We search for the strain along [11-20] under uniaxial stress that brings the volume per atom of GeSiC2 (P-6m2) to 15.016 Å³ within 0.009 Å³, using rev-vdW-DF2 in VASP 6.6.1. Runs are available at -1, -0.5, 0, +0.5 and +1 % and at no other setting.

Our first run uses +0.5 % and returns 15.103 Å³. It is known that stretching a crystal usually gives it more volume. As the present result is too high, the search continues with -0.5 % and finds 15.015 Å³. The result lies within the tolerance, which ends the search after two runs. Interpolation between the calculated points gives about -0.489 % for exactly 15.016 Å³.